### Matching a set mean nearest-neighbour distance among crystals that contain silicon

Among 12 crystals that contain silicon, one with a mean nearest-neighbour distance of 2.610 Å, within 0.040 Å, is sought. Each candidate gets its own r2SCAN+D4 calculation in VASP. Each candidate is listed with its mean atomic mass, which is already known.

```
candidate	structure	mean atomic mass (u)
SiC	WC type	20.05
Si3N4	I-43d	20.04
SiSe2	CdI2 type	62.01
SiO2	I4_1/amd	20.03
MgSiSb2	Pna2_1	73.98
SiC	P6_3mc	20.05
Mg3ZnSi2	Pn-3m	32.41
SiSe2	P3_221	62.01
SiTeS	Ima2	62.58
MgSiAs2	Pna2_1	50.56
SrZnSi	P6_3/mmc	60.36
SiS2	P3_221	30.74
```

In crystals that contain silicon, mean atomic mass is a useful guide, since earlier results mostly pair a higher mean atomic mass with a larger mean nearest-neighbour distance.

1. SiC (P6_3mc) is calculated first and gives 1.880 Å.
2. To raise the result, the next crystal has a higher mean atomic mass: SiTeS, at 62.58 u. Its calculation gives 2.266 Å.
3. That is below the target, so the next candidate should have a higher mean atomic mass: MgSiSb2, whose mean atomic mass is 73.98 u. It gives 2.628 Å.

That matches the target of 2.610 Å within the tolerance. Search done after three runs.